A target formation energy: choosing among crystals of three elements

Here the search runs over crystals, not settings: 10 crystals of three elements, each calculated in turn with PBEsol in VASP, until one has a formation energy of −0.649 eV/atom within 0.070 eV/atom. For guidance we use the mean atomic mass, which is known for all candidates:

```
candidate,structure,mean atomic mass (u)
Ta4CoNi,P4/mmm,140.2
WSiGe,Cm,94.9
OsAsP,P2_12_12,98.7
Rb2CoSe2,Ibam,77.6
AlGa5N6,P31m,38.3
AgAuBi8,C222,197.7
Hg4Se3S,P-43m,133.9
Ag5I2N,R-3m,100.9
AgPF4,Cmmm,35.8
Mn5ZnO8,F-43m,33.4
```

For crystals of three elements, earlier results suggest that the formation energy is mostly higher when the mean atomic mass is higher. We let this guide the search.

The first candidate is AgAuBi8, with a formation energy of 0.037 eV/atom. That is too high, so the next crystal should have a lower mean atomic mass: Hg4Se3S, with 133.9 u. It gives −0.190 eV/atom. This lies above the target. A crystal with a lower mean atomic mass comes next, namely OsAsP (98.7 u), and the result is −0.383 eV/atom. The last two results give a linear estimate of about 50.2 u for the mean atomic mass. Of the remaining crystals, AlGa5N6, at 38.3 u, is nearest, and it gives −0.774 eV/atom. Too low. We pick a crystal with a higher mean atomic mass, Rb2CoSe2 (77.6 u), and get −0.686 eV/atom. This crystal meets the target within the tolerance, and the search ends after five runs.